Matching a target degree of spin polarisation near the Fermi level within crystals that contain tungsten

Among 12 crystals that contain tungsten, I want one whose degree of spin polarisation near the Fermi level is 51.4 %, within 3.0 %. I run r2SCAN in VASP, one candidate after another. Before computing the values, I relaxed the structures with PBE+D3(BJ).

Each candidate with its known mean atomic mass:

| candidate | structure | mean atomic mass (u) |
|---|---|---|
| ReWTeSe3 | P3m1 | 122.4 |
| TiWTe2S2 | P-6m2 | 91.8 |
| VWSeS3 | P3m1 | 68.3 |
| VWTe2S2 | P-6m2 | 92.4 |
| VWSe2S2 | P-6m2 | 76.1 |
| VWSe2N2 | P4/mmm | 70.1 |
| ReWSe3S | P3m1 | 106.5 |
| TiWTeS3 | P3m1 | 75.9 |
| VWSe3S | P3m1 | 84.0 |
| ReWSe4 | P-6m2 | 114.3 |
| CrWAs2Cl2 | P-6m2 | 76.1 |
| VWS4 | P-6m2 | 60.5 |

Earlier results for crystals that contain tungsten show that those with a higher mean atomic mass mostly have a higher degree of spin polarisation near the Fermi level. I use this to choose candidates.

TiWTeS3 comes first. It gives 59.8 %. The result is above the target, so the next pick has a lower mean atomic mass. That is VWSeS3, with 68.3 u, and it gives 51.3 %. This crystal fits, which ends the search.